Goal: a band gap of 1.46 eV, within 0.06 eV. Candidates: 10 crystals that contain indium. Method: PBE in VASP, one candidate per run. Earlier calculations give the volume per atom of each candidate. The table lists them.

```json
[
  {"candidate": "GaIn3P4", "structure": "Pm", "volume per atom (Å³)": 24.967},
  {"candidate": "Al2GaInP4", "structure": "P-42m", "volume per atom (Å³)": 22.125},
  {"candidate": "In2Au3Pd3", "structure": "R-3m", "volume per atom (Å³)": 17.792},
  {"candidate": "Ce2InCoAg", "structure": "Pmc2_1", "volume per atom (Å³)": 22.817},
  {"candidate": "InAuO3", "structure": "C2/c", "volume per atom (Å³)": 14.276},
  {"candidate": "AlGa3In2AsP5", "structure": "P1", "volume per atom (Å³)": 23.021},
  {"candidate": "Ga2In4Sb3As3", "structure": "Pmn2_1", "volume per atom (Å³)": 30.917},
  {"candidate": "In6SbAsP4", "structure": "Cm", "volume per atom (Å³)": 28.529},
  {"candidate": "Li2ScInO4", "structure": "I-4m2", "volume per atom (Å³)": 10.967},
  {"candidate": "Al2InSb2As", "structure": "P3m1", "volume per atom (Å³)": 29.926}
]
```

We choose by volume per atom. For crystals that contain indium, a larger volume per atom has mostly gone with a smaller band gap.

We begin with Li2ScInO4 and get 2.83 eV. The result is above the target. We pick a crystal with a larger volume per atom. This is Al2GaInP4, at 22.125 Å³. It gives 1.44 eV. The result meets 1.46 eV. This is the crystal we sought, found after two runs.